The task is to find, among 14 crystals of space group P3m1, a crystal whose elastic constant C33 is 603.5 GPa to within 10.0 GPa. The elastic constant C33 is computed with SevenNet-l3i5 in SevenNet, one crystal after another. Earlier calculations give the mean nearest-neighbour distance of each candidate, as listed in the table below.

\begin{tabular}{lr}
\hline
candidate & mean nearest-neighbour distance (Å) \\
\hline
HfTiCrN3 & 2.1282 \\
ZrNbC & 2.2378 \\
Cu2AgAuSn4 & 2.6816 \\
Mg3Cd3SeS5 & 2.5212 \\
Si2Sn3C3 & 2.0720 \\
Ti2NbAs2C & 2.3898 \\
Si5Sn & 2.4156 \\
BaTiSe3 & 2.7607 \\
GaAlN2 & 1.9223 \\
Y2Sc3AlN6 & 2.2667 \\
Ga3SbAs2 & 2.5120 \\
Co3Ni2Pd5 & 2.5659 \\
FeW3B8 & 1.9080 \\
HfNbCrN3 & 2.1313 \\
\hline
\end{tabular}

For crystals of space group P3m1, earlier results suggest a simple rule: a larger mean nearest-neighbour distance usually means a lower elastic constant C33. We let this rule steer the search. We start with BaTiSe3 and obtain 58.1 GPa. With the value too low, the next choice is FeW3B8, which has a smaller mean nearest-neighbour distance of 1.9080 Å and gives 605.4 GPa. The answer is FeW3B8: its result, 605.4 GPa, meets the target. In total, two runs were needed.